### Which biaxial strain in the (001) plane gives TaNb2VN4 (Pmm2) the density we want?

For TaNb2VN4 (Pmm2), which biaxial strain in the (001) plane gives a density of 9.11 g/cm³, within 0.02 g/cm³? I find out by running r2SCAN calculations in VASP. For this exercise, runs are possible at 0, +1, +2 and +3 % only.

Starting at 0 %, I obtain 9.53 g/cm³.

With the value too high, I look at what we know: stretching a crystal usually lowers its density. This points me to +2 %, and that run gives 9.25 g/cm³.

A straight line through the last two runs reaches the target at about +3.0 %. The nearest setting available is +3 %, and it gives 9.12 g/cm³.

That is within the tolerance, which ends the search.